**Search among crystals of space group Pm for a given density**

A density of 12.906 g/cm³, with a tolerance of 0.200 g/cm³, is to be found among 11 crystals of space group Pm. Each candidate is calculated separately with rev-vdW-DF2 in CP2K.

The following table lists the mean atomic mass of the candidates, which is known beforehand.

```
candidate     mean atomic mass (u)
Pt3IrSi2Ge2                 122.36
Nb2WMoSe4S4                  75.81
AlGa2InAs2P2                 61.63
NbW3Se2S6                    82.89
TaSnSe2S2                    86.95
ReW2MoSe8                   106.80
AlGa3As2P2                   55.99
WSn3Te7S                    122.10
Al3Ga2B3N8                   22.80
HfSnSe2S2                    86.54
Nb3Ga3N8                     42.85
```

The choice was guided by a trend seen in earlier results for crystals of space group Pm: a higher mean atomic mass mostly comes with a higher density. Starting with NbW3Se2S6, a value of 7.106 g/cm³ is found. To bring the result up, Pt3IrSi2Ge2 was tried, having a higher mean atomic mass of 122.36 u. It gives 12.771 g/cm³. Pt3IrSi2Ge2 meets the target with 12.771 g/cm³, after two runs.